### Which of the crystals that contain molybdenum has the wanted formation energy

The question was which of 10 crystals that contain molybdenum reaches a formation energy of −0.54 eV/atom within 0.07 eV/atom, and we answered it by calculating one candidate at a time with PBE in VASP.

From earlier calculations, the candidates have the following values of mean nearest-neighbour distance.

<table>
<tr><th>candidate</th><th>mean nearest-neighbour distance (Å)</th></tr>
<tr><td>TiMoN (Cmmm)</td><td>2.03</td></tr>
<tr><td>Ta4Mo2SiCN4 (Imm2)</td><td>2.09</td></tr>
<tr><td>Ti3MoSi3Ge (Pm)</td><td>2.50</td></tr>
<tr><td>PtMoPb2F12 (C2/m)</td><td>2.04</td></tr>
<tr><td>Pd6MoSi6 (P6/mmm)</td><td>2.50</td></tr>
<tr><td>CrW2MoO12 (I4/mmm)</td><td>1.85</td></tr>
<tr><td>WMoN2 (P-3m1)</td><td>2.19</td></tr>
<tr><td>Ru11Mo (R32)</td><td>2.65</td></tr>
<tr><td>CrNi6Mo (Pmm2)</td><td>2.49</td></tr>
<tr><td>AlMo4P2C (P-3m1)</td><td>2.35</td></tr>
</table>

Among crystals that contain molybdenum, a larger mean nearest-neighbour distance has mostly gone with a higher formation energy in earlier results, and this guides which candidate to try.

The search began with Ru11Mo, with a result of −0.01 eV/atom.

Since the result is too high, we chose CrNi6Mo, whose mean nearest-neighbour distance is smaller at 2.49 Å, and obtained −0.05 eV/atom.

The value is above the target, and the next candidate therefore has a smaller mean nearest-neighbour distance. For AlMo4P2C, with 2.35 Å, the result is −0.26 eV/atom.

The last two results, taken on a straight line, call for a mean nearest-neighbour distance near 2.16 Å, and the best match remaining, WMoN2 with 2.19 Å, gives −0.31 eV/atom.

Too high, so a smaller mean nearest-neighbour distance was needed next. Ta4Mo2SiCN4, with a mean nearest-neighbour distance of 2.09 Å, yields −0.49 eV/atom.

The result falls within the tolerance, so this is the crystal the search was looking for.